At which pressure does the volume per atom of SrPbBr4 (P4/nmm) come to 29.26 Å³, within 0.30 Å³? Calculations with r2SCAN+D3(BJ) in VASP 6.6.1 are used to answer this. Calculations are available only at the following settings: 0, 2, 4 and 8 GPa.

Starting at 4 GPa, the result is 27.70 Å³. As the result to date is too low, and because pressure lowers the volume per atom, the search moves to 0 GPa. This gives 31.93 Å³. On a straight line through the two latest runs, the target falls at about 2.5 GPa. At 2 GPa, the nearest setting, the value is 29.36 Å³. This is within the tolerance, and the search ends after three runs.